The aim here is to find the strain along [001] under uniaxial stress at which MgSe (rock salt) attains a band gap of 2.48 eV, to within 0.01 eV. The band gap is computed with HSE06 in VASP. Structural relaxation had been carried out beforehand with r2SCAN, and these structures were used without change. No settings other than 0, +1.2, +2.4 and +3.6 % were considered in the runs.

Starting at 0 %, the result is 2.65 eV.

A value that is too high at the very end of the range leaves only one direction open. The search accordingly moves to +1.2 %, where the result is 2.56 eV.

A straight line through the last two runs reaches the target at about +2.3 %. The nearest available setting is +2.4 %, which gives 2.48 eV.

This meets the target of 2.48 eV within the tolerance, which concludes the search after three runs.

All runs mentioned in this section appear in the table below, listed chronologically.

```
strain (%)	band gap (eV)
0	2.65
1.2	2.56
2.4	2.48
```